Tuning the transverse strain of TaNb3B4 (Pm-3m) by strain along [110] under uniaxial stress

At what strain along [110] under uniaxial stress is the transverse strain of TaNb3B4 (Pm-3m) equal to -0.32 %, within 0.04 %? SG4 calculations in VASP give the answer. The search is limited to -1.6, -0.8, +0.8 and +1.6 %, as runs at other settings are not possible.

A run at -0.8 % yields 0.21 %. +0.8 % comes next, because a crystal that is stretched in one direction usually shrinks across it and the value so far is too high. It gives -0.21 %. The last step went the right way but not far enough. At +1.6 %, further on, the result is -0.41 %. The search ends without a match. The target of -0.32 % falls between the results for +0.8 % and +1.6 %, which are adjacent settings, and both miss the tolerance. +1.6 % comes closest at -0.41 %. Linear interpolation puts the target near +1.24 %.